Finding the pressure at which Ga3AlAs4 (P-43m) reaches a target lattice parameter a

For Ga3AlAs4 (P-43m), the pressure is sought at which the lattice parameter a comes to 5.6663 Å, with a tolerance of 0.0070 Å. Each run is a PBEsol calculation in ABINIT 10.8.3. Calculations are available only at 0, 2, 4 and 6 GPa.

Beginning at 2 GPa, the calculation returns 5.6155 Å. It is known that pressure usually shortens the lattice parameters. Given a result that is too low, the search continued with 0 GPa, which gave 5.6652 Å. This satisfies the tolerance around the target 5.6663 Å, and the search concludes after two runs.